Pressure needed to reach a target net spin moment per atom in NbCrSiC (R3m)

At which pressure does the net spin moment per atom of NbCrSiC (R3m) reach 0.06 μB, within 0.01 μB? This is answered here by calculations with PBEsol in VASP 6.6.1. Calculations are available only at the following settings: 0, 1.5, 3 and 4.5 GPa.

Run one is made at 1.5 GPa. It gives 0.08 μB. This is too high, and with only one run it is not yet clear which way to go. A second run is therefore made at 3 GPa, giving 0.06 μB. The value is within the tolerance, which completes the search after two runs.